**Biaxial strain in the (001) plane and the shear modulus of AlB2PN2 (I-4m2)**

This section asks one question. What biaxial strain in the (001) plane gives AlB2PN2 (I-4m2) a shear modulus of 166.07 GPa, within 0.80 GPa? Runs with PBEsol in Quantum ESPRESSO 7.5 settle it. Only the settings -2.4, -1.2, 0, +1.2 and +2.4 % are available for runs.

First, a run at +1.2 %. It gives 161.38 GPa. The value is too low. A single run gives no direction, so we try 0 %. The result is 165.85 GPa. The result lies within the tolerance. No further runs are needed.